## Matching a desired transverse speed of sound within a set of crystals of space group P-3m1 that contain oxygen

The task is to pick, from 11 crystals of space group P-3m1 that contain oxygen, a crystal with a transverse speed of sound of 1.935 km/s within 0.050 km/s. We calculate the transverse speed of sound with PBEsol in VASP 6.6.1, one candidate at a time. The table below lists the volume per atom of each candidate, taken from earlier calculations.

```
candidate   volume per atom (Å³)
LuScO3                     11.53
ScGaCu2O4                  11.79
GaIn2Cu3O6                 12.77
ScInCu2O4                  13.13
ScAlCu2O4                  11.28
GaCu2BiO4                  13.65
ZrPb2O6                    12.07
ScIn2Cu3O6                 13.32
Mg3ZnGe2O8                 11.01
YbYAl2O6                   11.43
AlGaCu2O4                  10.43
```

The choice is guided by a trend seen in earlier results for crystals of space group P-3m1 that contain oxygen: a larger volume per atom mostly comes with a lower transverse speed of sound.

A first calculation for ZrPb2O6 yields a transverse speed of sound of 2.571 km/s.

The result is too high. Following the rule of thumb, we pick ScInCu2O4, which has a larger volume per atom of 13.13 Å³, and obtain 2.738 km/s.

The result for ScInCu2O4 moved away from the target, against the rule of thumb, so the volume per atom is evidently not all that matters. Being above the target, this points to a larger volume per atom, so we try GaCu2BiO4 at 13.65 Å³. It yields 1.905 km/s.

This crystal is the one we were looking for, found after three runs.